The goal is to find, among 11 crystals that contain germanium, one with a formation energy of −1.0002 eV/atom to within 0.0500 eV/atom. We compute the formation energy candidate by candidate, using PBEsol in VASP. Here is the volume per atom for every candidate, taken from earlier calculations:

```
candidate   structure  volume per atom (Å³)
PdPt7Si7Ge         Pm                 15.01
HfGe5Pb4          I-4                 30.85
MgIn2GeN4         I-4                 13.50
ZrWGe2O8         Cmm2                 10.84
SiGe5Sn2          R3m                 25.20
WSiGe            P4mm                 14.15
Mg2GeSnP4         I-4                 23.35
Si5GeN8         F-43m                  8.54
Ge3SnTe4         Pmmm                 27.11
Ti4GeC3         P-43m                 14.96
CrFeCu4Ge2       R-3m                 12.67
```

Because earlier results for crystals that contain germanium show a larger volume per atom mostly paired with a higher formation energy, the volume per atom guides which candidate to try.

First up is Mg2GeSnP4, at −0.2900 eV/atom.

That is too high, so a crystal with a smaller volume per atom comes next: PdPt7Si7Ge, with a volume per atom of 15.01 Å³. It gives −0.7035 eV/atom.

Taking a straight line through the last two results, the target lands at a volume per atom near 9.03 Å³, so we try Si5GeN8, at 8.54 Å³, and get −1.0336 eV/atom.

That matches −1.0002 eV/atom, so the search ends here after three runs.